**Finding the pressure at which Si5SnC6 (P3m1) reaches a target minimum direct gap**

Target: a minimum direct gap of 2.37 eV for Si5SnC6 (P3m1), within 0.01 eV. Setting to vary: pressure. Each value is calculated with PBEsol in VASP 6.6.1. The setting is limited to a fixed set. It can take 0, 5, 10 and 15 GPa, and nothing in between.

The search begins at 0 GPa, where the value is 2.46 eV.
The first run used the setting at one end of the range, and its value came out too high. Only settings on one side remain, so 5 GPa is next. It gives 2.43 eV.
The last two runs define a straight line. It meets the target at roughly 15.0 GPa. At 15 GPa, the nearest setting, we get 2.37 eV.
This is within the tolerance. The search ends after three runs.